Goal: find the pressure at which the mean nearest-neighbour distance of CdF2 (fluorite) reaches 2.3056 Å, within 0.0040 Å. Calculations with WC in Quantum ESPRESSO 7.5 answer this. Calculations are available at 0, 3, 6, 9 and 12 GPa and at no other settings.

Starting at 12 GPa: 2.2681 Å. Pressure usually brings the atoms closer together. With the current value too low, that points to 6 GPa, which gives 2.2984 Å. The last change moved toward the target without reaching it, so 3 GPa is next and gives 2.3161 Å. Neither 3 GPa nor 6 GPa is within the tolerance, although 2.3056 Å falls between their results and no available setting lies between them. Best: 6 GPa, 2.2984 Å. Interpolating linearly gives about 4.8 GPa.